Tuning the mean nearest-neighbour distance of AlRu (CsCl type) by biaxial strain in the (001) plane

Which biaxial strain in the (001) plane gives AlRu (CsCl type) a mean nearest-neighbour distance of 2.607 Å, within 0.003 Å? Runs with PBE in CP2K 2026.2 are used to find it. Runs are available only at -3, -1.5, 0, +1.5 and +3 %.

The first run, at 0 %, gives 2.601 Å.

So far the result is too low. Because stretching a crystal usually moves its atoms apart, the search moved to +3 %. That run gave 2.632 Å.

The target lies between the results at 0 % and +3 %. The next run is at +1.5 %, between them. It gives 2.615 Å.

No available setting reaches 2.607 Å within the tolerance. The bracketing neighbours are 0 % and +1.5 %. The closest result is 2.601 Å, from 0 %. A straight line through both results crosses the target at roughly +0.6 %.